**Selecting a crystal by work function from sheets that contain oxygen**

I searched 8 sheets that contain oxygen for a work function of 7.7 eV within 0.1 eV. The work function of each candidate was computed individually with PBE+D3(BJ) in GPAW 26.7.0. The table below lists the mean nearest-neighbour distance of each candidate, taken from earlier calculations.

```
candidate          form  mean nearest-neighbour distance (Å)
MnCo2O6        2 layers                               1.8827
VOF        single layer                               1.9678
NbWO4      single layer                               2.0363
TiBrO          2 layers                               2.1805
CuSnO2         3 layers                               2.0296
TaNbO4     single layer                               2.0255
FeCoO4     single layer                               1.8834
CoO2       single layer                               1.8783
```

Earlier results show a tendency among sheets that contain oxygen: a larger mean nearest-neighbour distance mostly goes with a smaller work function. This served as a guide for the choice. I began with TaNbO4, which gave 6.9 eV. The value was too low. VOF has a smaller mean nearest-neighbour distance (1.9678 Å) and gave 5.5 eV. The result for VOF moved away from the target, against the rule of thumb, so the mean nearest-neighbour distance is not all that counts. As the result was below the target, the next candidate needed a smaller mean nearest-neighbour distance. CoO2, with 1.8783 Å, gave 7.6 eV. This crystal is the one that was sought, and the search ended after three runs.